Our aim is to find the share of Si replaced by Ge at which V2CoNiSi2 (P-4m2) has a lattice parameter c of 5.45 Å, within 0.01 Å. To this end we carry out a series of PBE calculations in the unnamed code. The calculations, however, can be carried out only at 0, 25, 50, 75 and 100 %, so any answer has to come from among these settings.

Our first run is made at 100 % and returns 5.56 Å.
A value that is too high at an end of the range tells us which way to go, since settings exist on one side only. The next step is 50 %, and this run gives 5.50 Å.
Fitting a straight line to the last two points, we expect the target at about 8 %, so the next run is at 0 %, the nearest available setting. It yields 5.45 Å.
Since this is within the tolerance of the target, the search ends at this point.

For reference, the runs discussed above are gathered in the following table in the order in which they were made.

```
share replaced (%)	c (Å)
100	5.56
50	5.50
0	5.45
```